# Finding the pressure that gives TiAl (P4/mmm) its target elastic constant C12

At which pressure does the elastic constant C12 of TiAl (P4/mmm) hit 67 GPa, within 1 GPa? We find out by running PBEsol calculations in VASP. For this study, runs are limited to 0, 2, 4, 6 and 8 GPa, with nothing in between.

Our first run is at 8 GPa. It comes out at 84 GPa. Too high at the very first setting, which was already at the edge of the range. So the search can only continue on one side, and 6 GPa is the next stop. It returns 79 GPa.

The straight line through the two most recent runs hits the target around 1.2 GPa. At 2 GPa, the nearest available setting, we get 72 GPa. A straight line through the last two runs reaches the target at about -0.9 GPa. The nearest available setting is 0 GPa, which gives 67 GPa. Good enough: it is inside the tolerance band around 67 GPa, so no further runs are needed.